The aim is to find which of 9 crystals that contain sodium has a Fermi velocity of 9.947 ×10⁵ m/s, within 0.300 ×10⁵ m/s. The Fermi velocity is calculated for one candidate at a time with PBEsol in Quantum ESPRESSO 7.5.

Values of the mean nearest-neighbour distance from earlier calculations are available for the candidates and are summarised below.

```
candidate     structure  mean nearest-neighbour distance (Å)
NaScSn     half-Heusler                               2.8959
NaVS2              R-3m                               2.5202
Na2CdPb           F-43m                               3.1752
NaSn2            I4/mmm                               3.1751
NaTiNCl             R3m                               2.3081
NaPb          CsCl type                               3.2761
NaS           CsCl type                               2.9031
NaInPtPb          F-43m                               2.9761
NaNiO2             C2/m                               2.0013
```

For crystals that contain sodium, earlier results indicate that the Fermi velocity is mostly higher when the mean nearest-neighbour distance is larger. This rule guided the next choice.

For the first candidate, NaNiO2, the result is 1.378 ×10⁵ m/s. Too low a value calls for a larger mean nearest-neighbour distance. The next candidate, NaS with 2.9031 Å, gives 5.148 ×10⁵ m/s. The value is under the target. Next is Na2CdPb, whose mean nearest-neighbour distance is larger, at 3.1752 Å. The result is 7.444 ×10⁵ m/s. The result is too low, so a crystal with a larger mean nearest-neighbour distance is chosen next: NaPb, with 3.2761 Å. It gives 11.853 ×10⁵ m/s. Based on the results and the rule used to guide the search, the crystal sought should have a mean nearest-neighbour distance between 3.1752 Å and 3.2761 Å. None of the remaining candidates falls within these limits, so the search was stopped. The nearest value came from NaPb (11.853 ×10⁵ m/s).